## Screening crystals of space group I4/mmm for a target density

Among 10 crystals of space group I4/mmm, one with a density of 2.2 g/cm³ to within 0.3 g/cm³ is sought. Candidates are calculated one after another, using LDA in ABINIT 10.8.3.

The candidates and their known mean atomic mass are listed below.

```
candidate  mean atomic mass (u)
LaC2                       54.3
Cu                         63.5
WSi2                       80.0
CaC2                       21.4
Si                         28.1
In                        114.8
WGe2                      109.7
BaC2                       53.8
MoSi2                      50.7
SrC2                       37.2
```

The selection relies on a trend seen in earlier results for crystals of space group I4/mmm: a higher mean atomic mass mostly accompanies a higher density.

The search begins with MoSi2, which gives 6.4 g/cm³. As the result lies above the target, CaC2 is chosen next for its lower mean atomic mass of 21.4 u. It yields 2.4 g/cm³. With this result the target of 2.2 g/cm³ is met within the tolerance, and the search among the crystals ends here.